**The formation energy of crystals that contain silicon and the search for a target value**

A formation energy of -0.603 eV/atom, within 0.100 eV/atom, is the target. The 11 candidates are crystals that contain silicon, and each is calculated individually with PBE+U in VASP. The candidates are listed below together with their volume per atom. Each value is taken from earlier calculations.

```
candidate             volume per atom (Å³)
Gd3Ni6Si2 (Im-3m)                     15.6
Gd2ErFeSi3 (Cmcm)                     20.0
Li5NiSi2O8 (C2)                       10.7
KNiSi2O6 (C2/c)                       12.0
K3MnSi2O7 (P-1)                       14.3
Na2Co5Si4O14 (P-1)                    12.2
Eu2AgSi3 (Fddd)                       23.3
Sr2MnSi2O7 (P-42_1m)                  14.8
Eu2LuRh2Si3 (Cmcm)                    21.3
ZrMnSiO5 (P-1)                        13.4
BaVSi2O7 (Cmcm)                       13.7
```

Within crystals that contain silicon, earlier results show a trend. Those whose volume per atom is larger mostly have a formation energy that is higher. This trend guides which candidate is taken next.

The first calculation is for Li5NiSi2O8. It yields a formation energy of -2.514 eV/atom. Being below the target, this calls for a candidate with a larger volume per atom. Gd3Ni6Si2, at 15.6 Å³, gives -0.589 eV/atom. The target was -0.603 eV/atom, and this result lies within the tolerance. This crystal is therefore the one that was sought.